The aim of this part of the work was to locate the thickness of a film with (001) faces for which the density of states near the Fermi level of Co (fcc) equals 1.110 states/eV per atom within a tolerance of 0.008 states/eV per atom. The calculations were carried out with PBEsol in Quantum ESPRESSO 7.5. Since runs are possible only at 3.5, 8.8, 14 and 19.3 Å, the answer is restricted to these values.

The search started from 8.8 Å, which gives a value of 1.144 states/eV per atom.

The result lies above the target. Because one run alone does not indicate the direction of change, we carried out a second calculation at 14 Å, which yields 1.130 states/eV per atom.

The direction of the last step was correct, but its size was insufficient. A run further along, at 19.3 Å, gives 1.110 states/eV per atom.

This is close enough to the target of 1.110 states/eV per atom to fall within the tolerance, which ended the search.

The runs described above are summarized in the following table in the sequence in which they were made.

```json
[
  {"thickness (Å)": 8.8, "DOS within 0.2 eV of the Fermi level (states/eV per atom)": 1.144},
  {"thickness (Å)": 14, "DOS within 0.2 eV of the Fermi level (states/eV per atom)": 1.130},
  {"thickness (Å)": 19.3, "DOS within 0.2 eV of the Fermi level (states/eV per atom)": 1.110}
]
```